At what pressure does the band gap of TaVO5 (P2_1/m) come to 1.74 eV, within 0.01 eV? This is answered by calculations with TPSS, carried out in VASP 6.6.1. Structural relaxation was done beforehand with r2SCAN, and the values here were calculated on those structures. Calculations exist at 0, 5, 10 and 20 GPa. Settings in between were not run.

Starting at 10 GPa, the calculation gives 1.70 eV.
Too low so far. A second point is needed to find the direction, and the run at 5 GPa gives 1.65 eV.
Going in that direction made the result worse, so the run at 20 GPa, on the other side, comes next and gives 1.73 eV.
Since this falls within the tolerance, the search is complete.